### Finding the pressure that gives ZrTi3Si4 (Pm) a target volume per atom

The task is to find the pressure at which ZrTi3Si4 (Pm) has a volume per atom of 14.817 Å³, to within 0.040 Å³. The calculations use r2SCAN in VASP. Only 0, 2, 4 and 8 GPa can be chosen as settings for a run.

Our first calculation is at 0 GPa. It gives 15.539 Å³.

The current value is too high, and since pressure lowers the volume per atom, we choose 4 GPa for the next run. It yields 15.153 Å³.

Drawing a straight line through the last two points, we expect the target at about 7.5 GPa. At 8 GPa, the nearest setting we can use, the result is 14.811 Å³.

Since this lies within the tolerance, we stop here.